To find the strain along [010] under uniaxial stress at which NiPtSiGe (P2_1/m) has a mean nearest-neighbour distance of 2.3718 Å (within 0.0004 Å), I ran a series of r2SCAN calculations with the unnamed plane-wave code. Runs are only possible at -1.5, 0, +1.5 and +3 %, so the answer has to come from one of those settings.

A first calculation at 0 % comes out at 2.3655 Å. Because stretching a crystal usually moves its atoms apart, a result that is too low points toward +1.5 %. Running that setting gives 2.3682 Å. A linear estimate from the last two results points to roughly +3.5 %. Running at +3 %, the nearest setting to that, gives 2.3716 Å. That meets the target within the tolerance, so we can stop here.

For reference, here are all the runs described above, in the order I made them:

```
strain (%)	mean nearest-neighbour distance (Å)
0	2.3655
1.5	2.3682
3	2.3716
```